We look for the biaxial strain in the (0001) plane at which MoS2 (P6_3/mmc) has a minimum direct gap of 1.48 eV (to within 0.02 eV), using MS2 in GPAW. The geometries used here come from earlier relaxations with PBE+D3(BJ). Runs can be performed at -2, -1, 0, +1 and +2 %, but not at any intermediate setting.

Starting at 0 %, we obtain 1.70 eV.

That is above the target. A second run, at -2 %, gives 1.94 eV and shows the direction.

A straight line through the last two runs reaches the target at about +1.8 %. The nearest available setting, +2 %, gives 1.48 eV.

This matches the target of 1.48 eV within the tolerance, so the search ends.